### Screening crystals that contain titanium by elastic constant C33

The question for this part of the work was which of 9 crystals that contain titanium reaches an elastic constant C33 of 813.4 GPa, within 10.0 GPa. We answered it with PBEsol calculations in the unnamed code, one candidate after another. Earlier calculations have already given the formation energy for every candidate, and these values are collected in the following table.

| candidate | structure | formation energy (eV/atom) |
|---|---|---|
| TiNbMoC2 | R3m | -0.5911 |
| TiAlCuRh | P4mm | -0.5667 |
| HfTiAsC | P4/mmm | -0.3789 |
| HfTi3Ge2 | I4mm | -0.6847 |
| Ti2GaCu | I4/mmm | -0.3318 |
| TiV2MoN4 | P3m1 | -1.1994 |
| Hf2TiC3 | P-3m1 | -0.9414 |
| TiMo2 | I4/mmm | -0.1658 |
| Ti4Al3 | P6_3/m | -0.3393 |

The selection was guided by the trend seen earlier for crystals that contain titanium, in which a higher formation energy mostly comes with a lower elastic constant C33. The first candidate was Hf2TiC3, whose elastic constant C33 came out as 477.1 GPa. Since the value lay below the target, the next candidate was TiV2MoN4, which has a lower formation energy of -1.1994 eV/atom, and its calculation returned 819.2 GPa. The search therefore stopped with this crystal as the one being looked for.